Which of the 11 crystals that contain selenium has a minimum direct gap of 0.616 eV, to within 0.080 eV? The minimum direct gap is calculated for one candidate at a time with PBE in GPAW. These calculations start from structures that had already been relaxed with PBEsol. The candidates, with their known values of mean atomic mass, are as follows.

```
candidate          mean atomic mass (u)
Mg3ZnSe4 (P3m1)                    56.8
Li3AgSe2 (Cmme)                    47.8
ZrHf3Se8 (P-4m2)                  104.9
Ga3In5Se8 (C2)                     88.4
Zn3Be3Se5S (P3m1)                  54.2
MgHgSe2 (P3m1)                     95.7
ZnBe3Se4 (P3m1)                    51.0
LiSbSeO (R3m)                      55.9
Zn3Sn2Te4Se (Cm)                  102.3
Ge3PbSe4 (Cm)                      92.6
GaCu2BiSe4 (I-4)                   90.2
```

Earlier results for crystals that contain selenium show that those with a higher mean atomic mass mostly have a smaller minimum direct gap, and this guides the choice of the next candidate. We begin with ZrHf3Se8, which gives 0.180 eV. The last result is short of the target, so the search moves to Ge3PbSe4, which has a lower mean atomic mass (92.6 u). It returns 0.184 eV. As the value falls short of the target, a crystal with a lower mean atomic mass is chosen next. This is Ga3In5Se8, at 88.4 u, and the result is 0.671 eV. That matches the target within the tolerance, and the search stops.